What biaxial strain in the (0001) plane brings the mean nearest-neighbour distance of LaAlH6 (R-3m) to 1.8243 Å? We accept anything within 0.0006 Å and find it with PBEsol calculations in VASP. Keep in mind that runs are possible only at -0.5, 0, +0.5 and +1 %, and at no other setting.

The first run is at 0 %, and it gives 1.8165 Å. The result is too low. It helps to recall that stretching a crystal usually moves its atoms apart. Following that, we try +0.5 %, which gives 1.8207 Å. Putting a straight line through the last two results puts the target at roughly +0.93 %. The closest setting is +1 %, and there we get 1.8240 Å. That falls within the tolerance, so we are done.